The task is to find, among 14 crystals that contain platinum, a crystal with a volume per atom of 20.0 Å³, within 0.1 Å³. Each candidate is calculated in turn with PBE+D3(BJ) in GPAW 26.7.0.

We already have the mean atomic mass for all candidates, as listed below.

```json
[
  {"candidate": "Nb2Pt2Se7S", "structure": "Pm", "mean atomic mass (u)": 97},
  {"candidate": "ZrPtS4", "structure": "P3m1", "mean atomic mass (u)": 69},
  {"candidate": "Pt2SeS3", "structure": "P3m1", "mean atomic mass (u)": 94},
  {"candidate": "PtMoSe4", "structure": "P-6m2", "mean atomic mass (u)": 101},
  {"candidate": "HfPtSe3S", "structure": "Cm", "mean atomic mass (u)": 107},
  {"candidate": "NbPtSe4", "structure": "C2/m", "mean atomic mass (u)": 101},
  {"candidate": "TaPtSe2S2", "structure": "P-3m1", "mean atomic mass (u)": 100},
  {"candidate": "NbPt3Se4S4", "structure": "P3m1", "mean atomic mass (u)": 94},
  {"candidate": "PtMoS4", "structure": "P-3m1", "mean atomic mass (u)": 70},
  {"candidate": "TaPt3Se2S6", "structure": "P2/m", "mean atomic mass (u)": 93},
  {"candidate": "PtSn2S6", "structure": "P-3m1", "mean atomic mass (u)": 69},
  {"candidate": "NbPt3Se8", "structure": "P2/m", "mean atomic mass (u)": 109},
  {"candidate": "TaPtSe4", "structure": "C2/c", "mean atomic mass (u)": 115},
  {"candidate": "Nb2Pt3Se9S", "structure": "P3m1", "mean atomic mass (u)": 101}
]
```

In earlier results for crystals that contain platinum, mean atomic mass and volume per atom mostly rise together: a higher mean atomic mass tends to mean a larger volume per atom.

First up is NbPt3Se8. Its volume per atom is 20.8 Å³.

That is too high, so the next candidate should have a lower mean atomic mass: TaPtSe2S2, with 100 u. It gives 19.6 Å³.

Since the result is below the target, we pick a crystal with a higher mean atomic mass, namely PtMoSe4 (101 u). It gives 20.0 Å³.

That meets the target of 20.0 Å³, and this crystal is the one we were after.